A worked example: the volume per atom of PdSe2 (Pa-3) as a function of the share of Se replaced by S

Using PET-OMAD-S in UPET, we will search for the share of Se replaced by S at which the volume per atom of PdSe2 (Pa-3) comes to 17.05 Å³, allowing a deviation of 0.10 Å³. You cannot pick any value you like here. Runs are possible at 0, 37.5, 50, 87.5 and 100 %, and at no other settings.

As a first run, we take 50 %. This gives 18.06 Å³.

Since the result is too high and a single run cannot show the direction, we try 37.5 % next, which gives 18.41 Å³.

Next, we draw a straight line through the last two points. It meets the target near 86 %, so we run at 87.5 %, the closest setting, and get 17.11 Å³.

Since this lies within the tolerance, no further runs are needed.